This workflow searches for the pressure that brings the lattice parameter c of ZrNbCN (P4/mmm) to 4.5118 Å (tolerance 0.0050 Å). Each run is a PET-OMat-S calculation in UPET. The workflow supports runs at the following settings only: 0, 4, 8, 12 and 16 GPa.

At 0 GPa, the initial run yields 4.6069 Å. Because pressure usually shortens the lattice parameters and the current value is too high, the workflow selects 8 GPa as the next setting. It returns 4.5566 Å.

The last two runs, joined by a straight line, point to about 15.1 GPa. Running at the nearest available setting, 16 GPa, gives 4.5122 Å. With this value inside the tolerance, the workflow finishes.

A complete list of the runs, in chronological order, is given below.

| pressure (GPa) | c (Å) |
|---|---|
| 0 | 4.6069 |
| 8 | 4.5566 |
| 16 | 4.5122 |